For AlCu (WC type) we seek the strain along [1-100] under uniaxial stress that brings its volume per atom to 12.841 Å³, allowing a tolerance of 0.003 Å³. The calculations are run with EAM in LAMMPS. The settings at which a run can be made are -2, -1, 0, +1 and +2 %, and none besides.

The first run, at 0 %, gives 12.849 Å³.
As the current value is too high and stretching a crystal usually gives it more volume, the search moves to -2 %. This gives 12.814 Å³.
The runs at -2 % and 0 % bracket the target. A run at -1 %, inside that interval, yields 12.835 Å³.
The search therefore ends without a setting that satisfies the tolerance. Settings -1 % and 0 % are neighbours and their results bracket 12.841 Å³, yet both miss it by too much. The best we can offer is -1 %, with 12.835 Å³, and a linear estimate puts the target at about -0.6 %.